Goal: find the biaxial strain in the (0001) plane at which ZrSe2 (CdI2 type) has an in-plane stress of -1.96 GPa (±0.20 GPa). All runs used PBE+D3(BJ) in GPAW 26.7.0. Runs are only available at -1.5, -0.75, +0.75 and +1.5 %.

I started at +0.75 % and got 0.98 GPa. So far the result is too high. Because more stretching needs more tensile stress, the setting moves to -1.5 %, which gives -1.92 GPa. That is close enough, so the search stops after two runs.